I looked for a crystal among 10 crystals that contain gallium with a band gap of 0.953 eV, give or take 0.070 eV. Each candidate was calculated in turn with MS-B86bl in VASP. I collected the formation energy of the candidates from earlier calculations in this table:

```json
[
  {"candidate": "Ga3In4BSb8", "structure": "P3m1", "formation energy (eV/atom)": 0.03},
  {"candidate": "YGaCO", "structure": "P6_3mc", "formation energy (eV/atom)": -1.32},
  {"candidate": "GaP", "structure": "NiAs type", "formation energy (eV/atom)": 0.08},
  {"candidate": "Ga2InBi2As", "structure": "I-4m2", "formation energy (eV/atom)": -0.02},
  {"candidate": "Ga2InSb2As", "structure": "I-4m2", "formation energy (eV/atom)": -0.14},
  {"candidate": "GaP", "structure": "wurtzite", "formation energy (eV/atom)": -0.40},
  {"candidate": "GaIn3As4", "structure": "Pm-3m", "formation energy (eV/atom)": 0.00},
  {"candidate": "GaCuSeS", "structure": "Cc", "formation energy (eV/atom)": -0.44},
  {"candidate": "Ga2InAsP2", "structure": "I-4m2", "formation energy (eV/atom)": -0.30},
  {"candidate": "GaCuSe2", "structure": "I-42d", "formation energy (eV/atom)": -0.41}
]
```

I chose the next candidate using a trend from earlier results for crystals that contain gallium: where the formation energy is higher, the band gap is mostly smaller.

I started with GaP (wurtzite), which gives 1.646 eV.

Too high. I moved to GaIn3As4, whose formation energy is higher at 0.00 eV/atom, and got 0.000 eV.

A straight line through the last two results puts the target at a formation energy of about −0.23 eV/atom. The nearest candidate left is Ga2InAsP2 (−0.30 eV/atom), and it gives 0.920 eV.

That is close enough to 0.953 eV, so the search ends with this crystal.